At which biaxial strain in the (0001) plane does the volume per atom of ZrN (NiAs type) reach 12.12 Å³, within 0.01 Å³? Calculations with PBE in Quantum ESPRESSO can answer this. Runs were possible at a fixed set of settings only. These were -1.5, -1, -0.5 and 0 %.

At −1.5 %, the calculation gives 11.84 Å³.

The search tries −0.5 % next and gets 12.02 Å³. The reason for this choice is simple. The value was too low, and stretching a crystal usually gives it more volume.

A linear estimate puts the target at roughly +0.06 %. We try 0 %, the nearest setting, and get 12.12 Å³.

The value is within the tolerance. No further runs are needed.

All of these runs are collected in the table below. They appear in the order they were made.

| strain (%) | volume per atom (Å³) |
|---|---|
| −1.5 | 11.84 |
| −0.5 | 12.02 |
| 0 | 12.12 |